Which of 10 crystals of space group R3 that contain oxygen has a density of 6.061 g/cm³, within 0.090 g/cm³? The density is calculated for one candidate at a time with PET-OMAD-S in UPET.

The mean atomic mass of each candidate is already known and is listed below.

| candidate | mean atomic mass (u) |
|---|---|
| Li2TiWO6 | 34.2 |
| Mg2TiSiO6 | 22.1 |
| MgZnSi2O6 | 24.2 |
| Mg2TiSnO6 | 31.1 |
| Li2TaSbO6 | 41.3 |
| Al2GaInO6 | 33.5 |
| TiWH2O6 | 33.0 |
| Mg2TiGeO6 | 26.5 |
| Zn2SiSnO6 | 37.4 |
| In3BiO6 | 64.9 |

The choice follows a trend seen in earlier results for crystals of space group R3 that contain oxygen: where the mean atomic mass is higher, the density is mostly higher. Starting with MgZnSi2O6 gives a density of 4.495 g/cm³. To bring the value up, Li2TaSbO6 is taken next, with a higher mean atomic mass of 41.3 u. It gives 6.552 g/cm³. The straight line through the last two results reaches the target at a mean atomic mass of about 37.2 u, and Zn2SiSnO6 (37.4 u) is closest among those left. It gives 6.099 g/cm³. This is the crystal that was looked for, after three runs.